Search over share of In replaced by Al for a set mean nearest-neighbour distance of GaIn5Se6 (single layer)

Goal for GaIn5Se6 (single layer): find the share of In replaced by Al that gives a mean nearest-neighbour distance of 2.44 Å, to within 0.01 Å. Runs are done in MACE at the MACE-MPA-0+D3(BJ) level. Runs can be done only at 0, 20, 60, 80 and 100 %.

The first setting tried is 0 %, which gives 2.61 Å. First run used the outermost setting, and the value was too high. That leaves settings on one side only. Next: 60 %, which gives 2.48 Å. Drawing a straight line through the two latest results points to roughly 78 %. At 80 %, the nearest setting, the value is 2.46 Å. A straight line through the last two runs reaches the target at about 100 %. The nearest available setting is 100 %, which gives 2.44 Å. This meets the target of 2.44 Å. Search ends.